Finding the biaxial strain in the (001) plane at which ZnAlGaO4 (Imma) has the desired minimum direct gap

For ZnAlGaO4 (Imma), the biaxial strain in the (001) plane is sought at which the minimum direct gap equals 3.344 eV to within 0.020 eV. The calculations use PBE+D3(BJ) in CP2K. Structural relaxation had been carried out earlier with PBEsol, not with the method of these calculations. Runs can be carried out at the following settings only: -2.4, -1.2, 0, +1.2 and +2.4 %.

A first run is made at 0 %. It gives 3.285 eV.
Too low. With one run only, the direction is unclear, and a second run at −2.4 % is made. It yields 3.414 eV.
A straight line through the last two runs reaches the target at about −1.1 %. The nearest setting available is −1.2 %, which gives 3.351 eV.
This is within the tolerance, and the search ends here.

The following table gives every run described so far, in order of execution.

| strain (%) | minimum direct gap (eV) |
|---|---|
| 0 | 3.285 |
| −2.4 | 3.414 |
| −1.2 | 3.351 |